Identifying a crystal of suitable electron affinity among films with (110) faces

The task is to identify which of 13 films with (110) faces reaches an electron affinity of 4.204 eV within 0.060 eV. Calculations with LDA in GPAW treat one candidate at a time. Before these calculations, all structures were relaxed with r2SCAN.

For each candidate, the band gap is known from earlier calculations and is given below.

\begin{tabular}{lrrr}
\hline
candidate & crystal structure & film & band gap (eV) \\
\hline
C(110) & diamond & 13.8 Å, H-capped & 2.1 \\
TiCoBi(110) & half-Heusler & 8.4 Å & 0.3 \\
YPO4(110) & I4\_1/amd & 12.2 Å & 4.7 \\
ZnS(110) & zinc blende & 7.6 Å & 2.3 \\
SnPbTe2(110) & P4/mmm & 12.7 Å & 0.7 \\
ZnSe(110) & zinc blende & 12.0 Å & 1.5 \\
SiGe(110) & zinc blende & 21.8 Å, H-capped & 0.8 \\
HfO2(110) & I4\_1/amd & 8.4 Å & 3.8 \\
AlPO4(110) & C222\_1 & 10.2 Å & 5.2 \\
Pb2TeSe(110) & P4mm & 6.3 Å & 1.0 \\
Al3As2P(110) & – & 12 Å, P at the surface & 1.0 \\
BAs(110) & zinc blende & 16.9 Å & 0.3 \\
GaSb(110) & zinc blende & 13.0 Å & 0.4 \\
\hline
\end{tabular}

For films with (110) faces, earlier results indicate that the band gap and the electron affinity mostly move in opposite directions: a larger band gap tends to accompany a smaller value of electron affinity. The choice of candidates follows this. The search starts with SiGe(110), whose electron affinity comes out as 3.607 eV. This result is too low, so the next candidate has a smaller band gap: TiCoBi(110), with 0.3 eV. It gives 4.233 eV. The crystal therefore meets the requirement, and no further candidate is examined.